To find which of 14 crystals that contain yttrium reaches a degree of spin polarisation near the Fermi level of 24 % within 3 %, the candidates are calculated one by one with PBE in Quantum ESPRESSO.

Values of the volume per atom, known from earlier calculations, are collected below for all candidates.

| candidate | volume per atom (Å³) |
|---|---|
| YVO3 (cubic perovskite) | 11.18 |
| YMn2Ge2C (P4/mmm) | 13.95 |
| YMnBi2 (I4/mmm) | 26.09 |
| YTiO3 (P6_3/mmc) | 12.93 |
| YFe2ReSi2 (Cmmm) | 14.97 |
| YScTi2O6 (P-3m1) | 12.29 |
| Y2AlCo2As (P4mm) | 18.48 |
| Y2AlRuO6 (Fm-3m) | 11.13 |
| BaYFeCuO5 (P4mm) | 13.17 |
| Y2AlFeO6 (Fm-3m) | 10.32 |
| LaYFe2O6 (P4/mmm) | 11.18 |
| YTiO3 (R-3c) | 11.72 |
| YCoPb5 (P4/mmm) | 26.86 |
| Y2TiAlO6 (Fm-3m) | 11.01 |

The choice of the next candidate draws on earlier results for crystals that contain yttrium: there, a larger volume per atom mostly accompanies a lower degree of spin polarisation near the Fermi level.

1. For Y2TiAlO6, the first candidate, the degree of spin polarisation near the Fermi level comes out as 56 %.
2. Next comes Y2AlCo2As, chosen for its larger volume per atom of 18.48 Å³ because the last result was too high, and it yields 23 %.

The tolerance is satisfied, which identifies this crystal as the one the search was looking for.